This workflow searches for the biaxial strain in the (0001) plane that brings the volume per atom of Al2AsP (R3m) to 21.21 Å³ (tolerance 0.05 Å³). Each run is a PBE calculation in VASP. Only the settings -3, -2, -1 and 0 % are available for runs in this workflow.

A first calculation at 0 % returns 22.16 Å³. At this point the result is too high. It is known that stretching a crystal usually gives it more volume, so the search moves to −2 %, obtaining 21.51 Å³.

Drawing a straight line through the two most recent points suggests about −2.9 %. The closest setting that can be used is −3 %, yielding 21.19 Å³. As this falls within the tolerance, the search is complete after three runs.